Problem: determine the biaxial strain in the (0001) plane that gives ZrSeS (P3m1) a minimum direct gap of 1.165 eV ± 0.006 eV. Method: LDA, as run in Elk. Structural relaxation preceded the calculations and was done with r2SCAN+D3(BJ). Runs can be carried out at 0, +1, +2 and +3 %, and at no other setting.

A first calculation at +2 % gives 1.074 eV. The result falls short of the target, but from one run alone the direction of change is unknown. A second run at 0 % gives 1.163 eV. This agrees with the target of 1.165 eV to within the tolerance, which ends the search after two runs.